# Screening crystals that contain lead for a required mean nearest-neighbour distance

Target: a mean nearest-neighbour distance of 2.0087 Å, within 0.0400 Å. Candidates: 15 crystals that contain lead. Method: PET-MAD-S 1.6 in UPET 0.3.1, one crystal per run. The candidates and their known mean atomic mass are listed below.

```
candidate          mean atomic mass (u)
SrPb (Cmcm)                         147
HgPbSe2 (P4/mmm)                    141
Ca2Ga3Pb3 (P-4m2)                   114
BaTi2PbO6 (Amm2)                     54
MgPbSe2 (R-3m)                       97
MgPbSe2 (P3m1)                       97
CdPbI4 (P4/mmm)                     138
CdPbS2 (R-3m)                        96
Si5Pb3 (C222)                        95
PbHCl (P6_3/mmc)                     81
TlPbBr3 (Pnma)                      130
Pb2BiSbS6 (C2/m)                     94
TlPbCl3 (Pnma)                      104
Pb4Se3S (Pmmm)                      137
AgPbAsS3 (P2_1/c)                    81
```

For crystals that contain lead, previous results indicate that the mean nearest-neighbour distance mostly rises with the mean atomic mass: a higher mean atomic mass tends to mean a larger mean nearest-neighbour distance. The choice of candidate follows this trend.

Starting with Pb2BiSbS6, we obtain 2.6193 Å.

That is above the target, so the next candidate should have a lower mean atomic mass: BaTi2PbO6, whose mean atomic mass is 54 u. It gives 2.0159 Å.

That result is within the tolerance, so this crystal is the one sought.